Which of 9 crystals that contain tellurium has a density of 8.0 g/cm³, within 0.2 g/cm³? The density is calculated for one candidate at a time, with LDA in Quantum ESPRESSO. The following table gives the known mean atomic mass of every candidate.

```
candidate,mean atomic mass (u)
PtTe2 (CdI2 type),150
Mg2ZnTe3 (I-4m2),83
Li5InTeN2 (P4/mmm),34
Pb3TeSe2 (P-3m1),151
Ca2TeS (P-6m2),60
Pb2TeS (P4/mmm),144
Ga4TeSeS2 (P3m1),69
Zr6MnTe2 (P-62m),95
WMoTeS3 (P3m1),84
```

In earlier results for crystals that contain tellurium, the mean atomic mass and the density mostly rise together: a higher mean atomic mass goes with a higher density. This is used to select the next candidate.

1. The search opens with PtTe2. Its density is 10.5 g/cm³.
2. The value is above the target, which points to a lower mean atomic mass. Accordingly, Zr6MnTe2 (mean atomic mass 95 u) is calculated and gives 7.9 g/cm³.

Since this is within the tolerance, this crystal is the one that was looked for.